Worked exercise: setting the density of Sc2GaInN4 (Pmm2) through the biaxial strain in the (001) plane

Task: find the biaxial strain in the (001) plane that gave Sc2GaInN4 (Pmm2) a density of 5.857 g/cm³, to within 0.006 g/cm³. The calculations were done with PBE in VASP. Only -0.5, 0, +0.5 and +1 % were open to calculation, so the answer had to be chosen from among these values.

At +0.5 %, the first calculation gave 5.900 g/cm³.

Given a value that was too high, and given that stretching a crystal usually lowers its density, the search moved to +1 %. The calculation returned 5.857 g/cm³. This fell within the tolerance, so the search was complete after two runs.